**Target mean nearest-neighbour distance for Ag8SnSe6 (Pmn2_1): search over biaxial strain in the (001) plane**

Calculations with PBE in VASP are used to determine the biaxial strain in the (001) plane at which the mean nearest-neighbour distance of Ag8SnSe6 (Pmn2_1) equals 2.603 Å, within 0.001 Å. Calculations are available only at the following settings: -1.5, 0, +1.5 and +3 %.

Run 1 is made at 0 % and gives 2.607 Å.

It is known that stretching a crystal usually moves its atoms apart. As the value was too high, the search moved to -1.5 %, and the result was 2.603 Å. This is within the tolerance, and the search was stopped after two runs.